Among 10 crystals that contain germanium, one with a density of 3.31 g/cm³ (within 0.07 g/cm³) is sought. Candidates are calculated one after the other with GFN1-xTB in tblite.

The following table lists the mean atomic mass of the candidates, which is known beforehand.

```
candidate          mean atomic mass (u)
Si2Ge3Sn (Cmc2_1)                 65.46
Si5GeSn2 (P1)                     56.31
Si3Ge2 (C2/m)                     45.90
SiGe (wurtzite)                   50.36
Si2GeC (Ama2)                     35.20
SiGe2Sn3 (Cm)                     88.25
Si3Ge2SnC2 (Cmm2)                 46.53
SiGeSn2 (C2/m)                    84.53
Si3Ge (R3m)                       39.22
Si4Ge3Sn (P-43m)                  56.12
```

For crystals that contain germanium, earlier results show that a higher mean atomic mass mostly goes with a higher density. This was used to guide the choice.

A first calculation for Si4Ge3Sn yields 3.89 g/cm³. Too high a value is obtained, so the search moves to a lower mean atomic mass. Si3Ge2, at 45.90 u, gives 3.33 g/cm³. This is therefore the crystal that was being looked for, with the target of 3.31 g/cm³ met within tolerance.